### Finding the pressure that gives CSO (R3m) a wanted refractive index at 589 nm with excitons

At which pressure does the refractive index at 589 nm with excitons of CSO (R3m) reach 1.83, within 0.01? This is answered with G0W0+BSE calculations in VASP 6.6.1. The crystal structures were relaxed beforehand with HSE06+D3, a different method from the one used for these values. The calculations are limited to 0, 1.5, 3 and 4.5 GPa, and no other settings are possible.

A first calculation at 0 GPa gives 1.58. Next run: 1.5 GPa, which gives 1.70. It was chosen because the first run used a setting at one end of the range and gave too low a value, so all remaining candidates lie on one side. Drawing a straight line through the last two points puts the target near 3.1 GPa. We run at 3 GPa, the closest setting, and get 1.77. A straight line through the last two runs reaches the target at about 4.3 GPa. The nearest available setting is 4.5 GPa, which gives 1.83. This is within the tolerance, so the search stops here.